Among 11 crystals that contain hafnium, one with a volume per atom of 9.51 Å³, within 0.20 Å³, is sought. Each candidate gets a separate MACE-MPA-0 calculation in MACE.

The mean atomic mass is already known for every candidate:

| candidate | mean atomic mass (u) |
|---|---|
| Hf3Si3N8 (R-3m) | 52 |
| HfSn3O8 (P2/m) | 55 |
| Hf2SiN4 (spinel) | 63 |
| ZrHfTi2N4 (Cmme) | 53 |
| HfGeO4 (I4_1md) | 53 |
| Zr3HfSe8 (P-4m2) | 90 |
| HfTaMoC3 (P-3m1) | 82 |
| HfIrRu2O8 (C2/m) | 58 |
| HfV5CN5 (P3m1) | 43 |
| HfIr3 (Cu3Au type) | 189 |
| HfTi3NbN5 (Imm2) | 49 |

Within crystals that contain hafnium, earlier results indicate that the volume per atom is mostly larger where the mean atomic mass is higher. This guides which candidate comes next.

For Hf2SiN4, the first candidate, the volume per atom comes out as 11.55 Å³. This is too high, so the next candidate has a lower mean atomic mass: HfV5CN5, at 43 u. It gives 9.60 Å³. That matches the target of 9.51 Å³, so this is the crystal sought. The search ends after two runs.